This section finds the strain along [010] under uniaxial stress that gives Al6NiCu2Ru3 (Cmmm) a density of 7.087 g/cm³, within 0.007 g/cm³. All runs used PBEsol as implemented in VASP. Only -3.6, -2.4, -1.2 and 0 % are available as settings for the runs.

Starting at -3.6 %, we obtain 7.110 g/cm³. The current result is too high. Because stretching a crystal usually lowers its density, the search moved to -2.4 %, which gave 7.073 g/cm³. Neither -3.6 % nor -2.4 % gives a result within the tolerance, although the two settings are neighbours and the target of 7.087 g/cm³ lies between their results. The best result is 7.073 g/cm³, for -2.4 %. A straight line through both results reaches the target at roughly -2.9 %.